## Finding a crystal with a chosen effective electron mass among crystals that contain gallium

An effective electron mass of 0.22 mₑ, to within 0.01 mₑ, is sought among 8 crystals that contain gallium. Each candidate in turn is calculated with HSE06 in VASP. The geometries were taken from an earlier relaxation with r2SCAN.

Previous calculations give the band gap for each of the candidates. These values are set out in the table that follows.

```
candidate              band gap (eV)
Ga2TeSeS (Cc)                   2.77
GaIn2As2P (I-4m2)               0.87
MgGaInO4 (Imma)                 3.91
ScGa5N6 (P3m1)                  3.30
Sc2AlGaN4 (P3m1)                3.94
NbGaPt (half-Heusler)           1.09
AgGaS2 (I-42d)                  2.28
Ga4BSb2As3 (R3m)                0.42
```

For crystals that contain gallium, previous results indicate that the band gap and the effective electron mass tend to rise together, a larger band gap mostly accompanying a larger effective electron mass. The next candidate is chosen with this in mind.

Beginning with MgGaInO4, the result is 0.29 mₑ.

This is too high, so the next candidate has a smaller band gap: ScGa5N6, with 3.30 eV. It gives 0.22 mₑ.

The search therefore ends here, after two runs, with this crystal as the answer.